I looked for the share of Ag replaced by Cu at which the mean nearest-neighbour distance of AgBr (zinc blende) hits 2.508 Å (tolerance 0.010 Å), using PBEsol in the unnamed plane-wave code. Runs are only available at 0, 25, 50, 75 and 100 %.

I started at 50 % and got 2.482 Å.
Too low, but one run can't show which way to move. A second run at 75 %: 2.455 Å.
Drawing a straight line through the last two results gives about 26 %. At 25 %, the closest setting, the result is 2.510 Å.
This is within the tolerance, and the search is done.